Which pressure yields the wanted band gap in MgCN2 (R-3m)

The goal is the pressure at which MgCN2 (R-3m) has a band gap of 4.97 eV, to within 0.01 eV. Each run uses HSE06@PBE in GPAW 26.7.0. r2SCAN was used for the relaxation that preceded these calculations. The available settings are 0, 4, 8, 12 and 16 GPa. No others can be computed.

Start at 0 GPa. This gives 5.09 eV.
The value from the first run is too high. That run used an extreme setting, so every remaining setting lies on one side. We try 8 GPa next and get 4.95 eV.
Since the target falls between the values at 0 GPa and 8 GPa, 4 GPa comes next. This gives 5.01 eV.
4 GPa and 8 GPa are neighbours, and the target of 4.97 eV falls between their results. Neither is close enough. The better of the two is 8 GPa, at 4.95 eV. Between them, a straight line crosses 4.97 eV at about 6.7 GPa.

The runs, in the order they were carried out, are collected here.

```
pressure (GPa)  band gap (eV)
0                        5.09
8                        4.95
4                        5.01
```